Finding the share of Te replaced by Se that gives Bi2Sb2Te3S3 (Cm) a chosen volume per atom

At what share of Te replaced by Se does the volume per atom of Bi2Sb2Te3S3 (Cm) reach 27.484 Å³, within 0.100 Å³? We answer this with calculations using r2SCAN+D3(BJ) in VASP. Only the following settings are available for runs: 0, 16.7, 66.7, 83.3 and 100 %.

We begin at 0 % and obtain 29.220 Å³. The result at the extreme setting exceeds the target, which leaves settings on a single side. Of these, 16.7 % is the next to run, and it returns 28.791 Å³.

The linear estimate from the last two runs is about 68 %. The nearest setting we can use is 66.7 %, and it yields 27.507 Å³. The value falls within the tolerance, so no further runs are needed. In all, the search took three runs.